## Band gap of InS (Pnnm) as a function of share of S replaced by Se

For InS (Pnnm), the share of S replaced by Se is adjusted until the calculated band gap lies within 0.02 eV of 0.26 eV. All runs use PBEsol+D3 in SIESTA. The set of permitted settings is restricted to 0, 12.5, 50, 75 and 100 %.

The first run, at 50 %, gives 0.37 eV. The value exceeds the target, and the direction of the dependence is not yet known. A second run at 75 % gives 0.25 eV. This meets the target: at 75 % the value is 0.25 eV. Linear interpolation between the runs places the exact value of 0.26 eV at about 72.9 %.